## Selecting from films with (11-20) faces that contain sulfur by ionisation energy

Among 8 films with (11-20) faces that contain sulfur, we look for an ionisation energy of 4.80 eV within 0.05 eV, computing each candidate with PBE in CP2K 2026.2. Before these calculations, we relax the crystal structures with LDA. The following table gives the band gap of the candidates, as obtained in earlier calculations.

```
candidate           crystal structure   film  band gap (eV)
ZnS(11-20)                        R3m  5.6 Å           2.84
Zn3Cd2Se2S3(11-20)                R3m  5.9 Å           2.19
CdHgTeS(11-20)                   P3m1  4.3 Å           1.94
Mg2SeS(11-20)                     R3m  6.1 Å           2.83
Zn5Se2S3(11-20)                   R3m  5.7 Å           2.48
MgSnTeS(11-20)                    R3m  6.1 Å           1.43
Cd5Te4S(11-20)                    R3m  6.7 Å           1.67
MgSnSeS(11-20)                    R3m  5.9 Å           1.71
```

The choice follows a trend seen in earlier results for films with (11-20) faces that contain sulfur. Those with a larger band gap mostly also have a higher ionisation energy. We begin with Zn5Se2S3(11-20) and find 5.88 eV. Too high. Next comes MgSnTeS(11-20), with a smaller band gap of 1.43 eV. We obtain 4.78 eV. This crystal matches the target of 4.80 eV, and the search stops after two runs.